For GaInO3 (P6_3/mmc), the biaxial strain in the (0001) plane is sought that gives a density of 6.479 g/cm³ to within 0.010 g/cm³. Each setting is evaluated with PBE in VASP 6.6.1. Calculations are available only at -1.6, -0.8, 0, +0.8 and +1.6 %, so the question can be answered only for these settings.

The search begins at 0 %, where the result is 6.429 g/cm³.

Given that stretching a crystal usually lowers its density, and that the present value is too low, the setting -0.8 % follows. Its result is 6.485 g/cm³.

That value is acceptable, and the search is complete.